The aim is to find the biaxial strain in the (001) plane at which Al2Ga3As5 (I-4m2) has a mean nearest-neighbour distance of 2.465 Å, to within 0.001 Å. Calculations use GFN1-xTB in tblite. Only the settings -2, -1, 0, +1 and +2 % can be computed, and the search is restricted to them.

At 0 %, the first result is 2.457 Å. The current result is too low, and stretching a crystal usually moves its atoms apart. The search accordingly continues with +1 % and obtains 2.465 Å. With this, the target is met and the search is complete.